Calculations with PBEsol in SIESTA are used to find the pressure at which the volume per atom of La2YTaO7 (Cmmm) comes to 14.06 Å³, within 0.05 Å³. The available runs cover 0, 2.5, 5, 7.5 and 10 GPa and nothing in between.

Starting from 7.5 GPa, the calculation gives 13.82 Å³. So far the result is too low, and pressure lowers the volume per atom. That points the search toward 2.5 GPa, where the value becomes 14.27 Å³. Treating the change between the last two runs as linear, we expect the target near 4.8 GPa. The run at 5 GPa, the nearest available, gives 14.03 Å³. With the target reached within the tolerance, no further runs are needed. In total the search took three runs.

All of the runs discussed above are gathered here in the order they were performed.

| pressure (GPa) | volume per atom (Å³) |
|---|---|
| 7.5 | 13.82 |
| 2.5 | 14.27 |
| 5 | 14.03 |